Which of 10 crystals that contain nitrogen has an effective hole mass of 0.584 mₑ, to within 0.020 mₑ? To answer this, candidates are calculated one after another with PBEsol in SIESTA 5.4.2. The crystal structures used in these calculations had previously been relaxed with PBE. Values of the band gap from earlier calculations are listed below for all candidates.

<table>
<tr><th>candidate</th><th>structure</th><th>band gap (eV)</th></tr>
<tr><td>Sc2InN3</td><td>P-3m1</td><td>0.43</td></tr>
<tr><td>YAl3N4</td><td>C2/m</td><td>1.68</td></tr>
<tr><td>Al5BN6</td><td>R3</td><td>4.35</td></tr>
<tr><td>Sc2AlN3</td><td>C2/m</td><td>0.41</td></tr>
<tr><td>Al5InN6</td><td>R3</td><td>2.90</td></tr>
<tr><td>Mg3ZnSi4N8</td><td>R-3m</td><td>2.63</td></tr>
<tr><td>ScAlInN3</td><td>P2_1/m</td><td>1.62</td></tr>
<tr><td>Sc2AlInN4</td><td>C2/m</td><td>1.52</td></tr>
<tr><td>AlGa2In3N6</td><td>C2/m</td><td>0.59</td></tr>
<tr><td>Y3Al3Sb2N8</td><td>Pm</td><td>0.52</td></tr>
</table>

Earlier results for crystals that contain nitrogen show that those with a larger band gap mostly have a larger effective hole mass. This guides the choice of candidates.

The first candidate is ScAlInN3, with a calculated effective hole mass of 0.639 mₑ. This is too high, so a crystal with a smaller band gap is taken next. The choice is AlGa2In3N6, with a band gap of 0.59 eV, and it gives 0.594 mₑ. Accordingly, this is the crystal sought, and the search is concluded.